For Co3Ir2 (Immm), the biaxial strain in the (001) plane was sought at which the mean nearest-neighbour distance equals 2.483 Å to within 0.001 Å, using the chgnet package with CHGNet 0.3.0. Of all conceivable settings, runs are possible only at -2.25, -1.5, -0.75 and 0 %.

The first run, at 0 %, gave 2.473 Å. The first run was made at the extreme end of the available settings, and its result was too low. Only settings on one side therefore remain, and -0.75 % was taken next. It gave 2.483 Å. This lies within the tolerance, and the search was completed.